### Searching crystals of space group C2/m for a wanted band gap

The aim is to find, among 9 crystals of space group C2/m, one with a band gap of 1.35 eV, within 0.05 eV. We calculate the band gap for one candidate at a time with G0W0@PBE in VASP 6.6.1. The crystal structures were relaxed with r2SCAN+D3(BJ) before these calculations. Here is the mean atomic mass of every candidate, known beforehand:

| candidate | mean atomic mass (u) |
|---|---|
| InSe | 97 |
| ZrSn2S6 | 58 |
| ZrSeS | 67 |
| TeI | 127 |
| Sb2S3 | 68 |
| SnH4N2F2 | 21 |
| NbS2Cl2 | 46 |
| GaSe | 74 |
| AlSe | 53 |

Earlier results for crystals of space group C2/m show that those with a higher mean atomic mass mostly have a smaller band gap. This helps decide which candidate to try next. A first calculation for InSe gives a band gap of 1.57 eV. The result is above the target, so the next candidate should have a higher mean atomic mass. TeI, with 127 u, comes out at 1.39 eV. That fits, so the search stops with this crystal.